Among 11 crystals of two elements, we look for one with a minimum direct gap of 1.19 eV, to within 0.20 eV. Candidates are calculated one after another with r2SCAN+D3(BJ) in VASP 6.6.1.

The mean atomic mass is already known for each candidate and is listed below.

<table>
<tr><th>candidate</th><th>structure</th><th>mean atomic mass (u)</th></tr>
<tr><td>ZnSe</td><td>P4/nmm</td><td>72.2</td></tr>
<tr><td>KF</td><td>rock salt</td><td>29.0</td></tr>
<tr><td>CdCl2</td><td>P-4m2</td><td>61.1</td></tr>
<tr><td>Li2O</td><td>Pn-3m</td><td>10.0</td></tr>
<tr><td>SiO2</td><td>P6_222</td><td>20.0</td></tr>
<tr><td>CO2</td><td>rutile</td><td>14.7</td></tr>
<tr><td>GaS</td><td>P6_3mc</td><td>50.9</td></tr>
<tr><td>SI2</td><td>rutile</td><td>95.3</td></tr>
<tr><td>C5F4</td><td>P2_1/c</td><td>15.1</td></tr>
<tr><td>SiS2</td><td>Ibam</td><td>30.7</td></tr>
<tr><td>Sb2Se3</td><td>R-3m</td><td>96.1</td></tr>
</table>

Earlier results for crystals of two elements show that those with a higher mean atomic mass mostly have a smaller minimum direct gap. This guides the choice of the next candidate.

First candidate: KF, with 7.01 eV.

Since the value exceeds the target, we move to a higher mean atomic mass and take Sb2Se3, whose mean atomic mass is 96.1 u. The result is 0.15 eV.

Linear estimate: mean atomic mass about 85.9 u. Nearest remaining candidate: SI2, 95.3 u. Result: 1.25 eV.

This is the crystal that was looked for. The search took three runs.